The question is which of 9 crystals of space group Fd-3m has a band gap of 0.977 eV, within 0.100 eV. The band gap is calculated with rSCAN in VASP 6.6.1, one candidate at a time. Based on earlier calculations, the candidates have the following formation energy:

| candidate | formation energy (eV/atom) |
|---|---|
| Hf3N4 | -1.976 |
| Al2Si2O7 | -2.895 |
| Sc2Si2O7 | -3.431 |
| Sn3N4 | -0.006 |
| Zr3N4 | -1.825 |
| V2Si2O7 | -2.820 |
| SnSe2 | -0.412 |
| SnS2 | -0.492 |
| SnTe2 | -0.115 |

To pick the next candidate, it helps that earlier results for crystals of space group Fd-3m show the band gap mostly falling as the formation energy rises: a higher formation energy tends to mean a smaller band gap.

For Al2Si2O7, the first candidate, the calculation gives 4.564 eV. To bring the value down, Sn3N4 is next, as its formation energy is higher (-0.006 eV/atom). The result is 0.964 eV. This crystal matches 0.977 eV within tolerance, which ends the search.